For YAlInN3 (I4mm), the pressure is sought at which the minimum direct gap equals 0.86 eV within a tolerance of 0.01 eV. The minimum direct gap is calculated with LDA using CP2K. Calculations are available only at 0, 2.5, 5, 7.5 and 10 GPa.

The first run, at 0 GPa, gives 0.89 eV. A value that is too high at the very edge of the range leaves only one direction open. Accordingly, 2.5 GPa is tried next, with a result of 0.86 eV. This satisfies the tolerance. The search therefore ends, having required two runs in total.